**Adjusting share of Si replaced by Ge to set the lattice parameter a of ZrHfCo4Si4 (Cmmm)**

Target: lattice parameter a of ZrHfCo4Si4 (Cmmm) equal to 5.2950 Å, tolerance 0.0050 Å. Variable: share of Si replaced by Ge. Method: PBEsol. Program: Quantum ESPRESSO 7.5. Runs are available only at the following settings: 0, 25, 50, 75 and 100 %.

The initial calculation at 50 % yields 5.2783 Å. Since the value falls short of the target and a single point gives no slope, a run at 25 % follows. Result: 5.2479 Å. From a linear estimate the target lies at about 64 %. At 75 %, the nearest available setting, the value is 5.2975 Å. The search is terminated: the tolerance is satisfied after three runs.

All runs described above are listed below in order of execution.

```
share replaced (%)   a (Å)
50                  5.2783
25                  5.2479
75                  5.2975
```